### Finding a target Fermi velocity within crystals that contain hydrogen

The question is which of 11 crystals that contain hydrogen reaches a Fermi velocity of 7.34 ×10⁵ m/s, within 0.20 ×10⁵ m/s. I compute the candidates one by one with PBE in Elk 10.4.9. Before these calculations, the structures were relaxed with PBEsol.

For all candidates, the mean atomic mass is known in advance:

```json
[
  {"candidate": "PtH (rock salt)", "mean atomic mass (u)": 98.04},
  {"candidate": "VMoH (Cm)", "mean atomic mass (u)": 49.30},
  {"candidate": "MnMoH (P3m1)", "mean atomic mass (u)": 50.63},
  {"candidate": "ZrMoH (Amm2)", "mean atomic mass (u)": 62.73},
  {"candidate": "TiH2 (fluorite)", "mean atomic mass (u)": 16.63},
  {"candidate": "TiH2 (I4/mmm)", "mean atomic mass (u)": 16.63},
  {"candidate": "LuH2 (fluorite)", "mean atomic mass (u)": 59.00},
  {"candidate": "VH (rock salt)", "mean atomic mass (u)": 25.98},
  {"candidate": "NiH (rock salt)", "mean atomic mass (u)": 29.85},
  {"candidate": "CoH (rock salt)", "mean atomic mass (u)": 29.97},
  {"candidate": "TiMoH (Cm)", "mean atomic mass (u)": 48.27}
]
```

In earlier results for crystals that contain hydrogen, the Fermi velocity mostly rises with the mean atomic mass, so a higher mean atomic mass points to a higher Fermi velocity. I picked candidates on that basis.

The first candidate is NiH, with a Fermi velocity of 4.27 ×10⁵ m/s.

To bring the value up, I pick ZrMoH, with a higher mean atomic mass (62.73 u), and get 5.07 ×10⁵ m/s.

Too low, so next comes PtH with a higher mean atomic mass of 98.04 u, giving 7.37 ×10⁵ m/s.

With this result, the search is complete. This is the crystal I was after.